Search over biaxial strain in the (100) plane for ZrTiO4 (I4_1/amd). Goal: effective hole mass 3.21 mₑ ± 0.01 mₑ. Each run uses PBE in VASP. The available settings are limited to 0, +0.5, +1 and +1.5 %.

At +0.5 % the result is 3.14 mₑ. The value is too low, and one run does not show the direction. A second run at +1.5 % gives 2.95 mₑ. The last two runs, joined by a straight line, put the target near +0.13 %. The run at 0 %, the closest setting available, gives 3.21 mₑ. This meets the target of 3.21 mₑ within tolerance, so no further runs are needed.